**Setting the volume per atom of Ta3Nb3Ru2C4 (P-3m1) by variation of strain along [1-100] under uniaxial stress**

Target for this series: a volume per atom of 13.07 Å³ for Ta3Nb3Ru2C4 (P-3m1), within 0.01 Å³, by adjusting the strain along [1-100] under uniaxial stress. Calculations are done with MACE-MPA-0 in MACE. No settings other than -2, -1, 0, +1 and +2 % could be computed in this series.

A first calculation was made at +1 %. It gave 13.22 Å³. It is known that stretching a crystal usually gives it more volume. As the present value is too high, the search moved to −1 %, which gave 13.12 Å³. According to a linear estimate based on the last two runs, the target lies at about −2.0 %. The nearest possible setting is −2 %, and it gave 13.07 Å³. This result falls within the accepted tolerance around the target of 13.07 Å³. No further setting was tested.